In this example we search among 13 crystals that contain niobium. The goal is a Fermi velocity of 4.326 ×10⁵ m/s, within 0.100 ×10⁵ m/s. We run PBEsol calculations in VASP, one candidate after another.

The table below lists the mean atomic mass of every candidate. These values are already known.

```
candidate         mean atomic mass (u)
TaNbW2 (C2/m)                    160.4
TaNbC2 (Pmm2)                     74.5
NbNi (R-3m)                       75.8
TiNbAl2 (I-4m2)                   48.7
TiNb (CsCl type)                  70.4
Nb2PtRu (P4/mmm)                 120.5
NbAlPC (P3m1)                     40.7
NbMo (P2_1/m)                     94.4
NbVSi2 (R-3m)                     50.0
TiNbC (P3m1)                      50.9
Nb2AsP (Imm2)                     72.9
Ta3Nb (P2/m)                     158.9
NbCo2Cu (P4/mmm)                  68.6
```

Here is a useful pattern from earlier results. Among crystals that contain niobium, the Fermi velocity is mostly higher when the mean atomic mass is higher. This guides the search.

The first candidate is TiNbAl2. Its Fermi velocity comes out as 3.278 ×10⁵ m/s. The value lies below the target. The next candidate should have a higher mean atomic mass. NbNi has 75.8 u, and it gives 4.321 ×10⁵ m/s. This crystal is the one we wanted. The search ends after two runs.